Using the unnamed code with r2SCAN0, we locate the biaxial strain in the (110) plane at which HfSiO4 (I4_1/amd) reaches a volume per atom of 10.558 Å³ to within 0.020 Å³. The available settings are limited to -2, -1, 0, +1 and +2 %.

At +1 %, the first calculation yields 10.724 Å³. So far the result is too high. From physics, stretching a crystal usually gives it more volume. This points to -1 %, and the run gives 10.545 Å³. This satisfies the tolerance, and the search concludes. By interpolation, the value would equal 10.558 Å³ at approximately -0.85 %.